The task is to pick out, among 11 crystals that contain aluminium, one with a volume per atom of 8.610 Å³, within 0.500 Å³. Each candidate is calculated in turn with PBEsol in VASP. The following table gives the known mean atomic mass for every candidate.

```
candidate      structure  mean atomic mass (u)
Sc4AlInN6             Pm                    34
TaNbAl6               C2                    54
AlB2Sb3             P3m1                    69
AlHO2                R3m                    15
AlGaB2O6             R32                    21
MgAl                P2/m                    26
Al3AsP2             C222                    36
Mg3Al           P6_3/mmc                    25
Li2Al3AgTe6         P31m                    81
AlGaCu6             Pmm2                    60
AlP          zinc blende                    29
```

In earlier calculations on crystals that contain aluminium, a higher mean atomic mass has mostly been accompanied by a larger volume per atom, which gives the search a sensible direction.

To start with, AlGaCu6 is calculated and gives 12.014 Å³. Being too high, the result points towards a lower mean atomic mass, so Al3AsP2 is tried next. Its mean atomic mass is 36 u, and it yields 21.245 Å³. With Al3AsP2, the value went the wrong way, which shows that the mean atomic mass is not the only thing that matters. Even so, the search carries on. Since the value is above the target, the search moves to a crystal with a lower mean atomic mass, namely AlHO2 (15 u), which gives 7.760 Å³. Joining the last two results with a straight line points to a mean atomic mass of about 16 u. Among those still untried, AlGaB2O6 (21 u) is nearest, and its result is 8.278 Å³. That falls inside the tolerance, so this is the crystal the search set out to find.